## Searching single layers for a target ionisation energy

HSE06 calculations in VASP 6.6.1 are run on 11 single layers, one at a time, until one shows an ionisation energy of 8.258 eV within 0.040 eV. The geometries come from a prior relaxation with PBE. The band gap of every candidate is known from earlier calculations and listed below.

```
candidate   band gap (eV)
SrCaCd2Br8          4.493
AsI3                2.872
Hf2Se3S             1.387
SnSe2               1.417
HfSe2               1.333
Sc4Se3S3            2.493
TiSe2               1.478
Hf2SnSeS5           1.610
MgSnI6              1.807
ZrSe2               1.196
Bi4Te3O3            1.021
```

In earlier results on single layers, the ionisation energy was mostly higher for those with a larger band gap. This trend guides the choice. The search starts with ZrSe2, which yields 6.136 eV. Since the value falls short of the target, we pick SrCaCd2Br8, with a larger band gap of 4.493 eV. Its result is 8.252 eV. This crystal is the one that was looked for, so the search ends after two runs.